Goal: a volume per atom of 16.12 Å³, to within 0.70 Å³. The candidates are 16 crystals of three elements. optB86b-vdW calculations in VASP 6.6.1 are run for one at a time. Known beforehand is the mean atomic mass of each candidate:

```
candidate,mean atomic mass (u)
AlBAs2 (P-3m1),46.9
LaRu3Si2 (P6/mmm),83.0
NiMoGe (I4mm),75.8
ZrTiC2 (R-3m),40.8
Si2GeC (R3m),35.2
GeSnP2 (R3m),63.3
TiCu2W (Pmm2),89.7
NbAlFe2 (Heusler),57.9
La4Te3S3 (R3m),103.5
Sc2Ge2Te5 (P-3m1),97.0
HfW2Si6 (C222),79.4
Ti5C2N3 (P-6m2),30.5
HfSiC2 (P6_3mc),57.6
MgMnBi (half-Heusler),96.1
NiPd2Sn (P4/mmm),97.6
MoSiGe (I4mm),65.6
```

We can use a trend here. Earlier results for crystals of three elements show that the volume per atom is mostly larger where the mean atomic mass is higher. This points to the next candidate.

We start with NbAlFe2. The result is 12.79 Å³. That is too low. So a crystal with a higher mean atomic mass comes next: MoSiGe, whose mean atomic mass is 65.6 u. It gives 14.33 Å³. The linear estimate is a mean atomic mass of about 74.5 u. Nearest among the rest is NiMoGe, with 75.8 u. Its result is 13.47 Å³. For NiMoGe, the value went the wrong way. So mean atomic mass alone does not decide the result. We continue. Since the value is too low, the next candidate should have a higher mean atomic mass. LaRu3Si2, with 83.0 u, gives 16.63 Å³. Close enough. This is the crystal with a result near 16.12 Å³, and no more candidates are needed.